Target: a minimum direct gap of 1.23 eV (within 0.20 eV) among 8 crystals of space group Imma. Candidates are calculated one at a time with GLLB-SC using GPAW. The crystal structures were relaxed beforehand with r2SCAN.

The mean atomic mass is already known for each candidate:

```
candidate  mean atomic mass (u)
MgGa2O4                   32.54
Cd2SnO4                   58.22
HfSnS4                    70.91
BaPbO3                    78.51
Ca3SiSe                   45.46
ZnAlInO4                  38.74
Zn2SnO4                   44.78
YAlO3                     32.78
```

Within crystals of space group Imma, earlier data link a higher mean atomic mass with a smaller minimum direct gap in most cases. This guides the choice, and the rule is not applied beyond crystals of space group Imma.

1. Zn2SnO4 comes first and gives 2.76 eV.
2. This is too high, so a crystal with a higher mean atomic mass is next: Cd2SnO4, with 58.22 u. It gives 1.91 eV.
3. By linear estimate from the last two results, the target lies near a mean atomic mass of 68.97 u. The closest remaining candidate, HfSnS4 at 70.91 u, gives 1.33 eV.

This matches the target of 1.23 eV within the tolerance, so the crystal is the one looked for.